Our question: among 10 crystals that contain aluminium, which one has a density of 4.42 g/cm³, to within 0.20 g/cm³? Each candidate is calculated separately with PBEsol in VASP. For every candidate, the mean atomic mass is already known. The table lists it.

```
candidate    structure  mean atomic mass (u)
MgAlGaO4          Imma                  26.4
AlCuPd2        Heusler                  75.8
Al2GaInP4         P3m1                  45.3
AlGaInSb2As         C2                  88.3
Al5Co2Cu            Pm                  39.5
Al2Cu2Pt           R3m                  75.2
Sc3AlCd2O8        R-3m                  36.8
Al2In3Sb5        I-4m2                 100.7
Al3Ga2As5           C2                  59.5
LiAl2Cu          P-3m1                  31.1
```

A useful pattern from earlier results: among crystals that contain aluminium, a higher mean atomic mass mostly comes with a higher density. We will use this as a guide.

1. First up is Al2Cu2Pt, for which we obtain 9.15 g/cm³.
2. To bring the value down toward the target, we try MgAlGaO4, with a lower mean atomic mass of 26.4 u. The result is 4.40 g/cm³.

This lies within the tolerance, so the search ends with this crystal.